This search goes through 14 crystals that contain nickel to find one with a maximum zone-centre phonon frequency without LO shift of 228 cm⁻¹, within 8 cm⁻¹. The maximum zone-centre phonon frequency without LO shift is calculated with MACE-MPA-0 in MACE, one candidate at a time.

We already know the mean atomic mass of all candidates. It is listed below.

| candidate | mean atomic mass (u) |
|---|---|
| NiAuSn8 (C222) | 120.53 |
| Co4Ni3Mo (P-4m2) | 63.47 |
| Co2NiRh (R-3m) | 69.87 |
| NiCu3Ag2Sn2 (Pm) | 87.81 |
| Co4Ni4Si5Ge3 (Pm) | 51.80 |
| NiPd (C2/m) | 82.56 |
| Fe2NiPd (P4/mmm) | 69.20 |
| Co2NiPd (P-6m2) | 70.74 |
| NiPdGe (Amm2) | 79.25 |
| Co2Ni3Si10 (R-3m) | 38.32 |
| Ni3Ag2Au (P-3m1) | 98.13 |
| Al2CoNi3 (P4mm) | 48.16 |
| SrNiWAs2 (I-4m2) | 96.00 |
| Ni5Pd3Si8 (Pm) | 52.34 |

Among crystals that contain nickel, those with a higher mean atomic mass have mostly shown a lower maximum zone-centre phonon frequency without LO shift in earlier results. That rule guides the choice here.

Starting with Al2CoNi3, the calculation yields 286 cm⁻¹. The value lies above the target. A crystal with a higher mean atomic mass is therefore next: Fe2NiPd, whose mean atomic mass is 69.20 u. It gives 227 cm⁻¹. This crystal matches the target, which ends the search after two runs.